Target band gap of NaNbO3 (P4/mbm): scan over biaxial strain in the (110) plane

We searched for the biaxial strain in the (110) plane that brought the band gap of NaNbO3 (P4/mbm) to 1.50 eV, within 0.01 eV, using PBEsol calculations in SIESTA. All structures used here had first been relaxed with PBE. Runs could be carried out only at -1, 0, +1 and +2 %.

We started at 0 %, which gave 1.48 eV. Because the value was too low and one run could not tell the direction, the next run was placed at +2 %. It gave 1.39 eV. The last step went the wrong way, so the next run was made on the other side, at −1 %. It gave 1.50 eV. At −1 %, the value of 1.50 eV met the target of 1.50 eV. In total, three runs were needed.